Using optB86b-vdW in VASP, I calculate the band gap of 10 crystals that contain tin one at a time until one gives 1.381 eV within 0.050 eV. The geometries used here had been relaxed with PBEsol in advance.

The table gives the known mean atomic mass of each candidate.

```
candidate    structure  mean atomic mass (u)
CdSnO3            C2/m                 55.82
Si4GeSnO12        C222                 27.54
CdSnP2           I-42d                 73.27
VSn2            P6_222                 96.12
MnCu2SnSe4       I-42m                 77.08
Rb2CaSnIBr5       Pmmm                 85.61
SiSn3O8           Pmm2                 42.68
TiMo2SnTe8        C2/m                114.94
Ag3Au3Sn2        P-6m2                143.99
ZnCoSn2S4       P4/mmm                 61.25
```

For crystals that contain tin, a higher mean atomic mass has mostly gone with a smaller band gap in earlier results, and this guided my choice.

Starting with CdSnO3, I obtain a band gap of 0.884 eV. That is too low, so I take a crystal with a lower mean atomic mass next: SiSn3O8, with 42.68 u. It gives 1.362 eV. So this crystal is the one I was looking for, found after two runs.